We search 13 crystals that contain zinc for a crystal whose band gap is 1.71 eV to within 0.07 eV. Each candidate is calculated separately with PBE, using VASP. For each candidate, the formation energy is available from earlier calculations:

```
candidate	structure	formation energy (eV/atom)
Zn3Cd2HgS6	P1	-0.62
ZnCdHg2Te4	Pmm2	-0.30
Zn3Ge3As4F4	Imm2	-0.71
Zn3Hg3Pb2S8	P3m1	-0.38
YZnAsO	P4/nmm	-1.83
ZnHgPt2F12	P-1	-1.55
MgZnB4C4	P2/m	-0.02
ZnCu6Bi	Pmm2	0.09
Mg5ZnS6	Cmmm	-1.27
Mg2Zn2Si4P5N3	P1	-0.50
MgZnCd2Se2S2	Fmm2	-0.82
La2ZnO4	Cmce	-2.78
MnZnCl4	Cmmm	-1.07
```

Among crystals that contain zinc, a higher formation energy has mostly gone with a smaller band gap in earlier results. This guides which candidate to try next.

Starting with Zn3Cd2HgS6, we obtain 1.13 eV. Since the result is below the target, the next candidate should have a lower formation energy. We choose Mg5ZnS6 (-1.27 eV/atom), which gives 1.34 eV. The value is too low. ZnHgPt2F12, whose formation energy is lower at -1.55 eV/atom, comes next and gives 1.70 eV. That is within the tolerance, so the search ends with this crystal.